# Thickness of a film with (10-10) faces required for a target mean nearest-neighbour distance in Pb3Te2Se (P-3m1)

For Pb3Te2Se (P-3m1), the thickness of a film with (10-10) faces giving a mean nearest-neighbour distance of 2.9983 Å, within 0.0050 Å, was sought. The runs used PBEsol in GPAW. Runs were available for 3.9, 7.7, 11.6 and 15.5 Å, and only for these.

A first run was made at 15.5 Å. It gave 3.0096 Å. The first run used a setting at one end of the range and gave a value that was too high. The search therefore moved to the only side left and tried 11.6 Å, which gave 2.9964 Å. With this the target of 2.9983 Å was met within the tolerance, and the search stopped.